## Screening crystals that contain iodine for a target effective electron mass

We searched among 15 crystals that contain iodine for one with an effective electron mass of 0.247 mₑ, within 0.020 mₑ, calculating the effective electron mass with PBEsol in FLEUR for one candidate at a time.

Values of the minimum direct gap for all candidates are available from earlier calculations and are listed below.

\begin{tabular}{lr}
\hline
candidate & minimum direct gap (eV) \\
\hline
Ca2SbI (P3m1) & 1.9 \\
Zn2AsI (R3m) & 0.3 \\
Cu2IBr (R3m) & 0.5 \\
Li4PbSe2I2 (P4/mmm) & 0.8 \\
SrIF (P4/nmm) & 4.3 \\
MgScSe2I (I-4m2) & 1.8 \\
SrLi4Se2I2 (P4/mmm) & 2.0 \\
NaI (rock salt) & 3.6 \\
BaIF (P4/nmm) & 3.8 \\
CsRbICl (P4mm) & 4.1 \\
PbIF (P4/nmm) & 1.8 \\
Zn2PI (R3m) & 0.8 \\
CaLi4Se2I2 (P4/mmm) & 2.3 \\
Ca2PI (R-3m) & 1.8 \\
Cs2Pb2I3Br3 (Cmmm) & 1.3 \\
\hline
\end{tabular}

Since earlier results for crystals that contain iodine show that a larger effective electron mass is mostly found where the minimum direct gap is larger, the search was directed accordingly.

The initial calculation, for CsRbICl, gives 0.378 mₑ. This is above the target, so we turned to a crystal with a smaller minimum direct gap, namely NaI (3.6 eV), which gives 0.260 mₑ. With agreement within the tolerance, this crystal is the one sought, found after two runs.